### Setting the strain normal to the plane of RbLaAsCl (R3m) by adjusting the biaxial strain in the (0001) plane

Which biaxial strain in the (0001) plane brings the strain normal to the plane of RbLaAsCl (R3m) to -0.477 %, give or take 0.090 %? The calculations below, done with PBEsol in VASP, settle it. As for the grid, it covers -1, -0.5, +0.5 and +1 % and nothing in between, since no other settings could be run.

Starting at +1 %, the result is -0.898 %. Given that a crystal that is stretched in a plane usually gets thinner across it and that the result is too low, +0.5 % is next. That run returned -0.448 %. That is within tolerance of the target, so the search stops here. Between the runs, an interpolation puts exactly -0.477 % at roughly +0.532 %.